# Search among crystals that contain iron by maximum zone-centre phonon frequency without LO shift

Using the unnamed code and PBEsol, the maximum zone-centre phonon frequency without LO shift of 8 crystals that contain iron is calculated one candidate at a time until a value of 438 cm⁻¹ within 20 cm⁻¹ is found.

The mean nearest-neighbour distance of each candidate is known from earlier calculations and is listed below.

| candidate | mean nearest-neighbour distance (Å) |
|---|---|
| FeS (NiAs type) | 2.27 |
| VFeRu2 (Heusler) | 2.56 |
| Fe4Co3Pd (Im-3m) | 2.47 |
| FeNiSb (half-Heusler) | 2.50 |
| FePt3 (Cu3Au type) | 2.73 |
| BaZrFe2O6 (P4/mmm) | 2.01 |
| MnFe4Co3 (Im-3m) | 2.43 |
| Mn2FeAs6C6 (P-31m) | 1.86 |

Earlier results for crystals that contain iron show that those with a larger mean nearest-neighbour distance mostly have a lower maximum zone-centre phonon frequency without LO shift. For crystals that contain iron, this is used to guide the choice. The search starts with FeNiSb, which gives 238 cm⁻¹. As the last value lies below the target, FeS, with a smaller mean nearest-neighbour distance of 2.27 Å, follows. It yields 359 cm⁻¹. With the result too low, BaZrFe2O6 is calculated next, as its mean nearest-neighbour distance of 2.01 Å is smaller. The value obtained is 690 cm⁻¹. No crystal was found. The mean nearest-neighbour distance sought was narrowed to the range from 2.01 Å to 2.27 Å by the results and the guiding rule, and no untried candidate falls within it. The closest value, 359 cm⁻¹, was recorded for FeS.